The aim here is to find which of 8 crystals of four elements has a mean nearest-neighbour distance of 1.979 Å within 0.040 Å, calculating the mean nearest-neighbour distance with PET-OMat-S in UPET 0.3.1 for one candidate at a time.

The mean atomic mass, already known for each candidate, is listed in the following table.

| candidate | structure | mean atomic mass (u) |
|---|---|---|
| Zn2Cd2TeS3 | P3m1 | 72 |
| AlInAu2Sb4 | P222 | 128 |
| FeCoNiPt | R3m | 92 |
| Y2NiSnO6 | P4/mmm | 45 |
| Li2ZrMoO6 | R3 | 30 |
| CsBa2PCl2 | P-6m2 | 85 |
| SiGeSn2N4 | Cm | 49 |
| LiAlAuPb | F-43m | 110 |

Among crystals of four elements, a higher mean atomic mass has mostly gone along with a larger mean nearest-neighbour distance in earlier results, which served as a guide in this search. The search begins with CsBa2PCl2, which gives a mean nearest-neighbour distance of 3.342 Å. The value is too high, which points to a crystal with a lower mean atomic mass, and Li2ZrMoO6, whose mean atomic mass is 30 u, yields 1.952 Å. This is the crystal that was sought, and the search ends here.